## Selecting one of the crystals that contain fluorine by its density

Among 11 crystals that contain fluorine, I looked for one with a density of 3.85 g/cm³ (within 0.08 g/cm³), calculating candidates one by one with PBE in VASP 6.6.1. The mean atomic mass is already known for all candidates:

| candidate | structure | mean atomic mass (u) |
|---|---|---|
| LuF3 | ReO3 type | 57.99 |
| K2FeAgF6 | Fm-3m | 35.59 |
| Cs2GaAgF6 | Fm-3m | 55.74 |
| Pb2ClOF | Cmme | 96.97 |
| MgMn3F8 | Immm | 28.43 |
| CaCdF4 | R-3m | 38.08 |
| CaClF | P6_3/mmc | 31.51 |
| Sr2Ti2Sb2OF2 | I4/mmm | 63.17 |
| BaLiGaF6 | P-31m | 36.44 |
| NaLiSc2F8 | P2/m | 22.65 |
| CsRbGeF6 | P3m1 | 45.00 |

The choice of the next candidate is guided by earlier results for crystals that contain fluorine, in which a higher mean atomic mass mostly coincided with a higher density.

For the first candidate, Pb2ClOF, the density comes out as 7.30 g/cm³.

The value is too high. Moving to a lower mean atomic mass, the next candidate was CaCdF4, with 38.08 u, and it gave 4.55 g/cm³.

Draw a straight line through the last two points. It reaches the target at a mean atomic mass of roughly 23.09 u. NaLiSc2F8, at 22.65 u, is the closest match left. It gives 3.10 g/cm³.

A linear estimate from the last two points places the target near a mean atomic mass of 30.63 u. The closest remaining candidate is CaClF, at 31.51 u, which yielded 2.79 g/cm³.

The rule of thumb failed for CaClF, whose result lies further from the target. Clearly the mean atomic mass is not the only influence. Since the result is below the target, I chose a crystal with a higher mean atomic mass, namely BaLiGaF6 (36.44 u), which gave 3.85 g/cm³.

This crystal is therefore the one that was sought.